## Targeting a prescribed volume per atom of BeSiN2 (Pna2_1) via the strain along [010] under uniaxial stress

Calculations with r2SCAN (VASP) are used to find the strain along [010] under uniaxial stress that brings the volume per atom of BeSiN2 (Pna2_1) to 8.21 Å³, within 0.01 Å³. Calculations are available only at the following settings: -2.4, -1.6, -0.8 and 0 %.

Starting at 0 %, the calculation returns 8.35 Å³. It is known that stretching a crystal usually gives it more volume. As the value so far is too high, the search moves to −0.8 %, which gives 8.31 Å³.

From a straight line through the last two runs, the target lies at about −2.80 %. The run at −2.4 %, the closest available setting, gives 8.22 Å³. As this is within tolerance of the target value, no further runs are needed.